## Picking from crystals that contain germanium the crystal closest to a target effective electron mass

Target: an effective electron mass of 0.51 mₑ, give or take 0.03 mₑ. Candidates: 11 crystals that contain germanium. Method: GLLB-SC in GPAW 26.7.0, one crystal per run. The geometries come from an earlier relaxation with r2SCAN, not from the method used for the values. Here is the band gap of each candidate, known from earlier calculations:

| candidate | structure | band gap (eV) |
|---|---|---|
| Ge5Te4S | Cm | 0.9 |
| MgCdGeSnO6 | R3 | 3.6 |
| HfSi2GeO8 | P3m1 | 7.4 |
| SiGe5N8 | R-3m | 3.9 |
| Si2GeO6 | C2 | 8.2 |
| SiGeO4 | Pmma | 7.2 |
| GeC3O8 | C2 | 7.1 |
| GeO2 | C2/c | 6.7 |
| Y2SiGeO7 | Cm | 8.0 |
| TaAlSiGeO8 | I-4m2 | 6.4 |
| Ge3N4 | Fd-3m | 3.5 |

The choice is guided by earlier results for crystals that contain germanium, in which a larger band gap mostly meant a larger effective electron mass.

We start with SiGe5N8, which gives 0.33 mₑ.

The value falls short. A larger band gap should help, so GeO2, at 6.7 eV. It gives 0.51 mₑ.

That settles it. This crystal is the one looked for.